## Candidates for a target defect formation energy among lithium vacancies

This section searches 15 lithium vacancies for one with a defect formation energy of 4.11 eV to within 0.10 eV, calculating the defect formation energy of each candidate in turn with PBE in GPAW. Values of the outward shift of the neighbours from earlier calculations are given for each candidate in the table below.

| candidate | crystal structure | defect | mean outward shift of neighbours (Å) |
|---|---|---|---|
| Li2Zn2AsP | R3m | Li vacancy (10-fold site), +1.2% biaxial strain in the (0001) plane, cell of 23 atoms | -0.051 |
| SrLi4 | P6_3/mmc | Li vacancy (next to 12 Li), cell of 29 atoms | -0.080 |
| Li4Fe3MoP4 | Amm2 | Li vacancy (next to 4 Fe and 5 P), cell of 23 atoms | -0.010 |
| Li2S | Immm | Li vacancy, +3.6% biaxial strain in the (110) plane, cell of 23 atoms | 0.081 |
| NaLiSc2Te4 | P4/mmm | Li vacancy, cell of 31 atoms | 0.002 |
| LiBr | I4/mmm | Li vacancy, +2% biaxial strain in the (001) plane, cell of 31 atoms | 0.097 |
| Li3Bi | Fm-3m | Li vacancy (next to 4 Bi and 4 Li), cell of 31 atoms | -0.386 |
| LiGaSe2 | R3m | Li vacancy, cell of 27 atoms | -0.208 |
| NaLiBrCl | R3m | Li vacancy, cell of 27 atoms | 0.135 |
| Li4BrCl3 | R-3m | Li vacancy (next to 6 Cl), cell of 31 atoms | 0.068 |
| Na3LiI4 | P-43m | Li vacancy, cell of 31 atoms | 0.059 |
| LiBeAs | P4/nmm | Li vacancy, cell of 47 atoms | -0.014 |
| Li2InPd | F-43m | Li vacancy (next to 4 In and 4 Li), cell of 31 atoms | -0.137 |
| Li2Zn | R3m | Li vacancy (site 1 of 2), cell of 26 atoms | -0.035 |
| Li | hcp | Li vacancy, cell of 47 atoms | -0.030 |

Trend for lithium vacancies from earlier results: larger outward shift of the neighbours, mostly higher defect formation energy. The search follows this trend. First, the Li vacancy in NaLiSc2Te4 is calculated, giving 2.24 eV. This is too low, so a crystal with a larger outward shift of the neighbours is next: the Li vacancy in NaLiBrCl, with an outward shift of the neighbours of 0.135 Å. It gives 4.09 eV. This is within the tolerance of the target, so this crystal is the one sought.